### Volume per atom of ZrTiPt2Si4 (Pm) as a function of biaxial strain in the (010) plane

The biaxial strain in the (010) plane required for ZrTiPt2Si4 (Pm) to have a volume per atom of 15.206 Å³, within a tolerance of 0.020 Å³, is found through a series of PBE calculations in Quantum ESPRESSO. Runs can be carried out at -1.5, -0.75, 0, +0.75 and +1.5 %, and at no other setting.

The opening run is made at 0 % and gives 15.305 Å³. Physical reasoning fixes the next step. The present value is too high, and stretching a crystal usually gives it more volume, so the search continues with -0.75 %, giving 15.202 Å³. This satisfies the tolerance, which concludes the search. An interpolation between the runs gives about -0.721 % for a value of precisely 15.206 Å³.